How the minimum direct gap of GeO2 (rutile) depends on pressure: status of the search

The question for GeO2 (rutile) is at which pressure its minimum direct gap reaches 2.182 eV, within 0.050 eV. I am answering it with PBEsol calculations in VASP 6.6.1. For this question I am limited to the settings 0, 5, 10 and 15 GPa, and I cannot place runs between them.

My first calculation was at 0 GPa. The result is 1.560 eV.

First run: extreme setting, value too low. Remaining settings lie on one side. Run at 10 GPa gives 2.057 eV.

I kept going in the same direction, to 15 GPa, since the last step was not large enough. This gave 2.290 eV.

No setting meets the tolerance. The target of 2.182 eV lies between the results for 10 GPa and 15 GPa, which are neighbours among the available settings, but neither result is close enough. The closer of the two is 15 GPa, at 2.290 eV. A straight line between the two results reaches the target at about 12.7 GPa.